The aim here is to find the biaxial strain in the (001) plane for which GaAs (zinc blende) has a maximum zone-centre phonon frequency without LO shift of 257.88 cm⁻¹, to within 0.50 cm⁻¹. Calculations were carried out with MACE at the MACE-MPA-0 level. Runs are available at -3, -2, -1 and 0 % and at no other settings.

Starting at 0 %, we obtain 247.46 cm⁻¹. Since the first run was made at an extreme setting and the value obtained was too low, the remaining settings all lie on one side. Of these, -1 % is the next, and it gives 251.23 cm⁻¹.

The last two values, joined by a straight line, point to about -2.8 %. Since -3 % is the closest available setting, it was used next and gives 257.81 cm⁻¹. This meets the target within the tolerance, and the search is therefore complete.